For Co2Rh3Ru (C2/m), we vary the biaxial strain in the (001) plane until the mean nearest-neighbour distance matches 2.55 Å within 0.01 Å. All runs use PBEsol in VASP. The available settings are limited to -1.2, 0, +1.2 and +2.4 %.

A first run at 0 % gives a value of 2.57 Å. The current value is too high. Since stretching a crystal usually moves its atoms apart, the next run uses -1.2 % and gives 2.55 Å. This satisfies the tolerance, and the search concludes.